## Crystals that contain germanium: matching a target bulk modulus

Which of 13 crystals that contain germanium has a bulk modulus of 70.41 GPa, within 4.00 GPa? Each candidate is calculated in turn. The calculations use PET-OMat-S in UPET. The volume per atom of every candidate is known from earlier calculations. It is listed below.

```
candidate     structure  volume per atom (Å³)
Si3Ge5Sn3C         P3m1                  23.5
MnAl2ReGe2        P-4m2                  16.0
Ge5Te3Se2          R-3m                  25.3
ScGeSbSe4          Cmme                  25.3
Si2GeSn2Pb         P3m1                  29.7
Ge13C3               Cm                  19.1
Ti2TaVSi4Ge4       C222                  14.9
Ni3Pt5Si6Ge2         Pm                  14.6
MnInGe           P4/nmm                  17.8
CoPd3Si3Ge           Pm                  14.6
Ni3Cu2AgGe2        Pmm2                  12.9
Si3Ge              Fmm2                  22.3
SiGe7             P-43m                  23.4
```

Earlier results cover crystals that contain germanium. In them, a lower bulk modulus usually accompanies a larger volume per atom. That trend guides which candidate comes next.

First candidate: MnAl2ReGe2. The calculation gives 120.46 GPa.

The result is too high. Next comes Si3Ge, with a larger volume per atom of 22.3 Å³. Its value is 73.69 GPa.

This is the crystal sought. The search is complete.